## The gap between filled and empty levels of vanadium-doped crystals that contain nitrogen: locating a match

The task: find, among 8 vanadium-doped crystals that contain nitrogen, a crystal whose gap between filled and empty levels equals 0.634 eV to within 0.040 eV. r2SCAN calculations in VASP handle one candidate at a time. From earlier calculations we already know the change in volume per atom of every candidate. The table collects these values.

| candidate | crystal structure | defect | change in volume (%) |
|---|---|---|---|
| Ge2SiN4 | I-42d | V-doped, cell of 28 atoms | 2.2 |
| Hf2SN2 | P-3m1 | V-doped, cell of 30 atoms | -1.2 |
| MgMoN2 | P6_3/mmc | V-doped, cell of 32 atoms | -0.7 |
| BaSi6N8O | Imm2 | V-doped, cell of 32 atoms | 2.2 |
| MgSiN2 | Pna2_1 | V-doped, cell of 32 atoms | 1.8 |
| Ta2NbN3 | R32 | V-doped, cell of 24 atoms | -1.5 |
| Mg3WN4 | Pmn2_1 | V-doped, cell of 32 atoms | -0.9 |
| TiPN3 | Amm2 | V-doped, cell of 30 atoms | -0.6 |

We let earlier results guide the choice: for vanadium-doped crystals that contain nitrogen, the gap between filled and empty levels is mostly larger where the change in volume per atom is larger. The search begins with V-doped BaSi6N8O and obtains 1.001 eV. The value lies above the target, so the next candidate has a smaller change in volume per atom: V-doped TiPN3 at -0.6 %, giving 0.662 eV. The result satisfies the target 0.634 eV, so the search ends here. It takes two runs.